# Worked example: finding the strain along [010] under uniaxial stress at which Pt4Si3Ge (Pm) reaches a chosen volume per atom

Let us find the strain along [010] under uniaxial stress at which Pt4Si3Ge (Pm) reaches a volume per atom of 15.53 Å³, to within 0.01 Å³. We try settings one at a time, calculating each with MACE at the MACE-MPA-0 level. Only the settings -1, -0.5, 0, +0.5 and +1 % are open to us, so we work with these.

Run one is at 0 % and yields 15.57 Å³.

The current value is too high, and stretching a crystal usually gives it more volume. Both together point to -0.5 % as the next setting. Running it gives 15.55 Å³.

The last two runs define a straight line that meets the target at around -1.00 %. At -1 %, the closest setting, we get 15.53 Å³.

This meets the target of 15.53 Å³ within the tolerance, which took three runs in all.